Biaxial strain in the (001) plane and the band gap of Cd3TeO6 (P2_1/c)

The runs below seek the biaxial strain in the (001) plane at which Cd3TeO6 (P2_1/c) has a band gap of 0.416 eV, within 0.010 eV. All of them were carried out with PBEsol in VASP 6.6.1. The settings available for runs are -1, 0, +1 and +2 %, and each run uses exactly one of them.

The initial run is made at 0 % and gives 0.598 eV. This is too high, and a single run does not show which way to move, so a second run is made at -1 %, which gives 0.646 eV. The last change went the wrong way. A run on the other side, at +1 %, returns 0.504 eV. A linear estimate from the last two runs places the target near +2.2 %, so the next run is made at the nearest available setting, +2 %. It yields 0.414 eV. This meets the target of 0.416 eV within the tolerance, and the search stopped after four runs in total.